Using PBEsol in GPAW, we calculate the Fermi velocity of 12 crystals that contain arsenic one by one until one reaches 3.4 ×10⁵ m/s, within 0.2 ×10⁵ m/s.

Previous calculations provide the mean nearest-neighbour distance of each candidate. They are listed in the table below.

```
candidate,structure,mean nearest-neighbour distance (Å)
MnAs,rock salt,2.532
CoAs,wurtzite,2.283
CrFeAs2,P-3m1,2.413
MgGeAsP,R3m,2.423
CuAsTe2,P-4m2,2.618
LaLuBiAs,R3m,2.970
GaAlAs2,P4/mmm,2.641
Rh2As,antifluorite,2.463
InAs,rock salt,2.821
CdSnAs2,R-3m,2.808
AlWAs,I4mm,2.656
ZnHgAs,half-Heusler,2.773
```

Within crystals that contain arsenic, the Fermi velocity has mostly been higher where the mean nearest-neighbour distance is larger, according to earlier results. This rule, limited to crystals that contain arsenic, steers the choice of candidates.

We begin with CuAsTe2. Its Fermi velocity comes out as 4.1 ×10⁵ m/s.

That is too high, so the next candidate has a smaller mean nearest-neighbour distance: MnAs, with 2.532 Å. It gives 6.2 ×10⁵ m/s.

Contrary to the rule of thumb, MnAs takes the value further from the target. Clearly the mean nearest-neighbour distance is not the only factor, and we go on. Since the result lies above the target, we turn to a crystal with a smaller mean nearest-neighbour distance. This is CoAs, at 2.283 Å, and it gives 2.1 ×10⁵ m/s.

A straight line through the last two results puts the target at a mean nearest-neighbour distance of about 2.362 Å. Of the candidates left, CrFeAs2 comes nearest (2.413 Å), and it gives 3.5 ×10⁵ m/s.

The search ends with this crystal, after four runs.